## The net spin moment per atom of crystals of three elements and the choice of a crystal

The question is which of 10 crystals of three elements has a net spin moment per atom of 1.226 μB, within 0.040 μB. The net spin moment per atom is calculated with PBEsol in SIESTA 5.4.2, one candidate at a time. Earlier calculations supply the density of states near the Fermi level of the candidates, which the table below collects.

```json
[
  {"candidate": "BaMoO3", "structure": "Cmcm", "DOS within 0.2 eV of the Fermi level (states/eV per atom)": 0.39},
  {"candidate": "FeCo2Pd", "structure": "P2_1/m", "DOS within 0.2 eV of the Fermi level (states/eV per atom)": 1.06},
  {"candidate": "NbVO4", "structure": "I-4m2", "DOS within 0.2 eV of the Fermi level (states/eV per atom)": 0.60},
  {"candidate": "MnCo2Si", "structure": "Heusler", "DOS within 0.2 eV of the Fermi level (states/eV per atom)": 0.30},
  {"candidate": "Co2NiPt", "structure": "Pmmm", "DOS within 0.2 eV of the Fermi level (states/eV per atom)": 1.10},
  {"candidate": "FeNiPt", "structure": "P3m1", "DOS within 0.2 eV of the Fermi level (states/eV per atom)": 0.85},
  {"candidate": "Co2CuAg", "structure": "R3m", "DOS within 0.2 eV of the Fermi level (states/eV per atom)": 0.57},
  {"candidate": "FePd2Pt", "structure": "F-43m", "DOS within 0.2 eV of the Fermi level (states/eV per atom)": 0.72},
  {"candidate": "YTiO3", "structure": "P6_3/mmc", "DOS within 0.2 eV of the Fermi level (states/eV per atom)": 0.50},
  {"candidate": "TaVTe4", "structure": "P2/m", "DOS within 0.2 eV of the Fermi level (states/eV per atom)": 0.57}
]
```

Since earlier results for crystals of three elements mostly pair a higher density of states near the Fermi level with a larger net spin moment per atom, the search is steered accordingly.

1. For TaVTe4, the first candidate, the net spin moment per atom comes out as 0.240 μB.
2. Since the result is too low, FeCo2Pd is taken next, with its higher density of states near the Fermi level of 1.06 states/eV per atom. It gives 1.578 μB.
3. The last two results, joined by a straight line, point to a density of states near the Fermi level of about 0.93 states/eV per atom. Of the remaining crystals, FeNiPt, with 0.85 states/eV per atom, is closest and gives 1.259 μB.

With this value inside the tolerance, the search is complete after three runs.